For AlGaO3 (R3c), we look for the biaxial strain in the (11-20) plane that gives a minimum optical phonon frequency of 178 cm⁻¹ within 1 cm⁻¹. The minimum optical phonon frequency is calculated with PBEsol, using VASP 6.6.1. Runs can be done at -2, -1, 0, +1 and +2 %, and at no other setting.

Run 1 is at 0 % and gives 189 cm⁻¹. The value is above the target. With only one run we cannot tell which way to move, so we try +2 %. The result is 178 cm⁻¹. The value is close enough to the target of 178 cm⁻¹, so no further run is needed.